**Locating a crystal with a specified elastic constant C33 among crystals of space group P-3m1**

Calculations with CHGNet 0.3.0 in the chgnet package were made, one candidate at a time, to find which of 14 crystals of space group P-3m1 reached an elastic constant C33 of 58.99 GPa, within 6.00 GPa. Values of the volume per atom for all candidates came from earlier calculations and are shown below.

```
candidate   volume per atom (Å³)
Sr2MnSiO6                 12.498
La2O3                     16.691
Rb2SnF6                   18.522
NaCrS2                    18.145
K2SnF6                    16.812
LiCrS2                    16.045
MnNi2O3                   10.066
Cs2SnF6                   21.095
CsK2ScV2O8                16.964
MgBe2P2                   14.403
CsScMo2O8                 21.240
BaCd2Sb2                  33.709
BaCd2P2                   26.363
Li2SnO2                   11.535
```

In selecting candidates, I relied on the trend found earlier for crystals of space group P-3m1: those with a larger volume per atom mostly showed a lower elastic constant C33.

First, BaCd2P2 was calculated, with a result of 40.45 GPa.

The result was too low. A candidate with a smaller volume per atom was therefore chosen, CsScMo2O8 at 21.240 Å³, and it gave 14.63 GPa.

With CsScMo2O8, the value moved further from the target, against expectation. This indicated that other factors besides the volume per atom played a part, and the search continued. Since the result was too low, the next candidate was chosen with a smaller volume per atom. This was NaCrS2 (18.145 Å³), which gave 58.54 GPa.

The search therefore ended with this crystal, which came within the tolerance of the target.